The aim is to find, among 9 crystals of space group C2, a crystal whose volume per atom is 25.6 Å³ to within 0.6 Å³. Candidates were calculated one after another using PBE in VASP. The mean atomic mass is available for all candidates and is tabulated here.

| candidate | mean atomic mass (u) |
|---|---|
| ZnSe4 | 76 |
| Mg5ZnO6 | 24 |
| SrO | 52 |
| Mg2Ti2O3 | 27 |
| Be3CdSe4 | 57 |
| Na4ICl3 | 41 |
| LiSe4 | 65 |
| Li3F2 | 12 |
| Hf4Si4HO16 | 43 |

Among crystals of space group C2, a higher mean atomic mass has in earlier results mostly gone together with a larger volume per atom, and the search makes use of this. The value obtained for SrO, the starting candidate, is 22.2 Å³. The next candidate is LiSe4, selected for its higher mean atomic mass of 65 u, since the previous value was too low. Its result is 25.3 Å³. The result falls within the tolerance, so this crystal is the one that was looked for, and the search ends after two runs.